To find the pressure at which Mg2Ni (P6_222) has a density of states near the Fermi level of 0.478 states/eV per atom (within 0.004 states/eV per atom), I ran a series of PBE calculations in CP2K 2026.2. Please keep in mind that only 0, 5, 10, 15 and 20 GPa can be computed. Intermediate settings are not accessible.

At 0 GPa, the calculation gives 0.530 states/eV per atom.

An extreme setting was used first, and the value it produced is too high. The remaining options are all on one side, so the next run is at 10 GPa, with the result 0.476 states/eV per atom.

That is close enough to the target of 0.478 states/eV per atom, and the search concludes after two runs.